The target is an electron affinity of 4.13 eV, with a tolerance of 0.03 eV. The candidates are 9 films that contain aluminium. The electron affinity comes from LDA calculations in the unnamed code, one crystal at a time.

Earlier calculations provide these values of the band gap:

\begin{tabular}{lrrr}
\hline
candidate & crystal structure & film & band gap (eV) \\
\hline
Al2GaP3(11-20) & P3m1 & 9.6 Å & 0.878 \\
AlGaBiAs(11-20) & R3m & 8.4 Å & 0.644 \\
Al2GaInN4(100) & I-4 & 11.3 Å & 0.291 \\
Al2InBSb4(11-20) & R3m & 8.4 Å & 0.558 \\
AlAgTe2(110) & I-42d & 13.2 Å & 1.387 \\
GaAlP2(11-20) & P3m1 & 9.6 Å & 1.590 \\
AlInP2(11-20) & R3m & 4.0 Å & 1.912 \\
Al2Ga2As3P(11-20) & R3m & 3.9 Å & 1.718 \\
AlAs(10-10) & wurtzite & 6.9 Å & 1.523 \\
\hline
\end{tabular}

The choice is guided by earlier results for films that contain aluminium. In these, a larger band gap mostly comes with a smaller electron affinity.

1. Al2GaP3(11-20) is calculated first. It gives 4.86 eV.
2. The result is above the target. The next candidate should have a larger band gap. AlInP2(11-20), at 1.912 eV, gives 3.96 eV.
3. Linear estimate from the last two results: band gap of about 1.717 eV. Nearest remaining candidate: Al2Ga2As3P(11-20), at 1.718 eV. Result: 3.98 eV.
4. The value falls short. Moving to a smaller band gap, the next candidate is AlAgTe2(110) (1.387 eV). It gives 4.12 eV.

The search ends with this crystal, after four runs. Its result is within the tolerance.